We search 14 rhodium-doped crystals for one with a change in volume per atom of 1.766 %, give or take 0.300 %, running r2SCAN+rVV10 in the unnamed code for one candidate at a time. The table lists the distance to the site's neighbours of every candidate, taken from earlier calculations.

| candidate | crystal structure | defect | mean distance to neighbours (Å) |
|---|---|---|---|
| SnS | Pnma | Rh-doped, cell of 32 atoms | 2.43 |
| TiO2 | I4_1/amd | Rh-doped, cell of 30 atoms | 1.97 |
| GeSb2Te4 | R3m | Rh-doped, cell of 49 atoms | 2.71 |
| LiLa2FeO6 | R-3 | Rh-doped, cell of 40 atoms | 1.93 |
| InSe | P-6m2 | Rh-doped, cell of 32 atoms | 2.61 |
| RuP2 | Pnnm | Rh-doped, cell of 24 atoms | 2.38 |
| GeSe | Pnma | Rh-doped, cell of 32 atoms | 2.53 |
| HgTe | zinc blende | Rh-doped, cell of 32 atoms | 2.55 |
| SnS2 | P6_3mc | Rh-doped, cell of 24 atoms | 2.39 |
| Cu2ZnSnS4 | I-4 | Rh-doped, cell of 32 atoms | 2.29 |
| FeS2 | Pnnm | Rh-doped, cell of 24 atoms | 2.33 |
| WN | WC type | Rh-doped, cell of 36 atoms | 2.35 |
| ZrO2 | P4_2/nmc | Rh-doped, cell of 48 atoms | 1.98 |
| La2MgCoO6 | R-3 | Rh-doped, cell of 40 atoms | 1.96 |

The choice follows a trend from earlier results: in rhodium-doped crystals, the distance to the site's neighbours and change in volume per atom mostly move in opposite directions, so a larger distance to the site's neighbours points to a smaller change in volume per atom.

Starting candidate Rh-doped TiO2. Result: 0.358 %. The result lies below the target. Next is Rh-doped LiLa2FeO6, whose distance to the site's neighbours is smaller (1.93 Å), and it yields 1.755 %. The result meets the target of 1.766 %, so this crystal is the answer.